The question was at which pressure the change in volume per atom of Sr2TiSnO6 (Fm-3m) reached −1.0 %, within 0.1 %. We answered it with MACE-MPA-0 calculations in MACE. The answer had to come from runs at 1.5, 3, 4.5 and 6 GPa. Those were the only settings allowed.

The search began at 3 GPa, which gave −1.9 %. The result fell short. We needed a second point, so we ran at 6 GPa. The value was −3.5 %. The linear estimate from the last two runs was about 1.3 GPa. The nearest setting we could use was 1.5 GPa. There the value was −1.0 %. That fell within the tolerance. No further run was needed.